Here I try to find, out of 14 crystals of three elements, one whose density is 6.551 g/cm³ within 0.300 g/cm³. Each candidate is calculated separately with PBEsol in SIESTA. Below, the candidates are listed with their known mean atomic mass.

| candidate | structure | mean atomic mass (u) |
|---|---|---|
| ZnHg2Se3 | P3m1 | 117 |
| LaAlGe | I4_1md | 80 |
| Li2Mn3Te4 | Cm | 77 |
| ZrGeO4 | P2/c | 38 |
| Cd6SeS5 | P3m1 | 76 |
| TaSbSe5 | Cmcm | 100 |
| ScCd3C | Pm-3m | 79 |
| CuAuSn2 | P-3m1 | 124 |
| Sn3Te2Se | P-3m1 | 115 |
| PdPtSi | I-4m2 | 110 |
| Si4GeC3 | P3m1 | 28 |
| Mg2SiO4 | spinel | 20 |
| Hg4TeSe3 | P-43m | 146 |
| AlGa2As3 | P3m1 | 65 |

Among crystals of three elements, those with a higher mean atomic mass have mostly shown a higher density in earlier results. I relied on this when selecting candidates.

Starting with Cd6SeS5, I obtain a density of 4.965 g/cm³.

The result is too low. I move to a higher mean atomic mass and try TaSbSe5 (100 u), which gives 3.630 g/cm³.

The result for TaSbSe5 moved away from the target, against the rule of thumb, so the mean atomic mass is not all that counts. I continue the search. Since the value is below the target, I choose Hg4TeSe3, whose mean atomic mass is higher at 146 u. Its result is 7.952 g/cm³.

The last two results, joined by a straight line, suggest a mean atomic mass of about 131 u. I take CuAuSn2 (124 u) as the nearest candidate left and get 10.041 g/cm³.

Contrary to the rule of thumb, CuAuSn2 took the value further from the target. The mean atomic mass clearly does not decide everything, and I go on. To bring the value down, I pick Sn3Te2Se, with a lower mean atomic mass (115 u), and get 6.405 g/cm³.

With this result, the search is complete. This is the crystal I was after.